## Data on Al2Ga4SbAs4P (C2): mean nearest-neighbour distance versus biaxial strain in the (001) plane

The aim here is to find the biaxial strain in the (001) plane at which the mean nearest-neighbour distance of Al2Ga4SbAs4P (C2) reaches 2.466 Å within 0.001 Å, using GFN1-xTB calculations in tblite 0.8.0. Runs are available at -2, -1, 0, +1 and +2 % and at no other settings, which means the setting in question can only be one of these.

The first run, at 0 %, gives 2.456 Å. It is known that stretching a crystal usually moves its atoms apart. With the current value too low, this pointed the search toward +1 %, and the run there gave 2.464 Å. Continuing in the same direction, the next run at +2 % gives 2.471 Å. Although 2.466 Å falls between the results of the adjacent settings +1 % and +2 %, neither lies within the tolerance, so the search ends without a match. The best available setting is +1 %, giving 2.464 Å, and interpolating linearly between the two results gives about +1.3 %.